The target is a band gap of 1.106 eV for ScTlS2 (P6_3/mmc), with a tolerance of 0.005 eV. We vary the shear strain between [0001] and [1-100] and compute each setting with r2SCAN in VASP. The setup permits runs at 0, +1.8, +3.6 and +5.4 %. No intermediate or further settings enter the calculation.

Starting at 0 %, we find 1.206 eV. The value from the first run is too high. That run used an extreme setting, so the search moves to the one side left open and tries +3.6 %. The result is 1.165 eV.

The last step goes the right way but not far enough, so we continue to +5.4 %. It gives 1.108 eV. The result meets the target of 1.106 eV within the tolerance, so the search stops here.

The table that follows gives the complete list of runs, ordered as we perform them.

```
strain (%)  band gap (eV)
0                   1.206
3.6                 1.165
5.4                 1.108
```